The question considered here is which of 11 crystals that contain bismuth has a formation energy of -0.7700 eV/atom, within 0.0900 eV/atom. The formation energy is calculated for one candidate at a time with PBEsol in VASP. For each of the candidates, the volume per atom is already known from previous calculations and is shown below.

| candidate | structure | volume per atom (Å³) |
|---|---|---|
| CuAgAuBi | P3m1 | 19.092 |
| Ga12BiSb2As3P6 | P1 | 22.926 |
| Ga8Bi2SbP5 | R3m | 23.750 |
| AlGa3Bi4 | P-43m | 31.816 |
| LuPtBi | P4_2/mmc | 24.568 |
| Ga5BiSb4 | Cm | 29.214 |
| LaSc2BiO6 | P4/mmm | 13.078 |
| TaBiO4 | Cmmm | 14.101 |
| CrCoBi2O6 | P4mm | 11.327 |
| CaAuBi | half-Heusler | 26.787 |
| AlRuBi2O6 | C2/m | 11.653 |

Within crystals that contain bismuth, earlier calculations show that a higher formation energy mostly accompanies a larger volume per atom. Candidates are chosen with this in mind.

The first calculation concerns AlGa3Bi4, and the result is 0.0689 eV/atom. Since the value is too high, LuPtBi is calculated next, its volume per atom (24.568 Å³) being smaller. The result is -0.7177 eV/atom. For LuPtBi the result, -0.7177 eV/atom, is within the required tolerance. The search is complete after two runs.